To find the biaxial strain in the (001) plane that gives CoSi2 (fluorite) an in-plane stress of 4.41 GPa (within 0.40 GPa), I ran a series of PET-OMAD-S calculations in UPET. Only the following settings can be run: -1.5, -0.75, +0.75 and +1.5 %.

At -1.5 % the result is -4.00 GPa. Here it helps to recall that more stretching needs more tensile stress. The value is currently too low, so the next run uses -0.75 % and gives -2.07 GPa. A linear estimate based on the last two runs suggests +1.77 %. The closest setting is +1.5 %, and the calculation there gives 4.21 GPa. This result is close enough to 4.41 GPa, and the search ends after three runs.

Below is a summary of the runs discussed so far, listed in the order they were done.

| strain (%) | in-plane stress (GPa) |
|---|---|
| -1.5 | -4.00 |
| -0.75 | -2.07 |
| 1.5 | 4.21 |